This section looks for an electronic permittivity of 10.450, to within 0.100, among 9 crystals that contain tin. The electronic permittivity of each candidate is computed separately with PBE+D3(BJ) in VASP.

Earlier calculations give the minimum direct gap for every candidate, as shown in the following table.

```
candidate,minimum direct gap (eV)
TiSnN2Cl2 (Pmm2),1.4
ZnSnS2 (Cm),1.4
SnPN3 (Amm2),1.4
MoSnTeO8 (P3m1),1.5
CaSnO2 (P4mm),1.8
MgSnO2 (I4mm),2.1
SnPbI4 (P2/m),1.9
SnO2 (P6_3mc),1.6
SnF4 (I4/mmm),3.3
```

Earlier results for crystals that contain tin show that those with a larger minimum direct gap mostly have a lower electronic permittivity. This trend guides the choice of candidates.

For the first candidate, MgSnO2, the electronic permittivity comes out as 4.265. Being below the target, this calls for a smaller minimum direct gap. ZnSnS2, at 1.4 eV, gives 10.463. With a result inside the tolerance, this is the crystal sought, found after two runs.